### Setting the mean nearest-neighbour distance of Sb2TeSeS (R3m) by adjusting the biaxial strain in the (0001) plane

Target: a mean nearest-neighbour distance of 2.865 Å for Sb2TeSeS (R3m), within 0.001 Å. The biaxial strain in the (0001) plane is varied in PBE+D3(BJ) runs with Quantum ESPRESSO. Calculations can be done at -0.75, 0, +0.75 and +1.5 % and at no other settings.

The search starts at 0 %, which gives 2.857 Å. Stretching a crystal usually moves its atoms apart. With the current value too low, the next setting is +1.5 %, which yields 2.871 Å. The linear estimate from the last two runs is about +0.86 %, so the next run is at +0.75 %, the nearest setting: 2.864 Å. That is close enough to the target of 2.865 Å, and the search stops after three runs.